Using VASP with rev-vdW-DF2, we locate the biaxial strain in the (001) plane at which Fe3CoTe4 (P-4m2) reaches an in-plane stress of -1.7 GPa to within 0.3 GPa. The available settings are limited to -3, -1.5, +1.5 and +3 %.

The first run, at +1.5 %, gives 1.6 GPa. So far the result is too high. From physics, more stretching needs more tensile stress. This points to -3 %, and the run gives -3.1 GPa.

From a straight line through the two most recent runs, the target lies at roughly -1.7 %. At -1.5 %, the closest available setting, we find -1.8 GPa. The search therefore ends after three runs, since the result falls within the tolerance.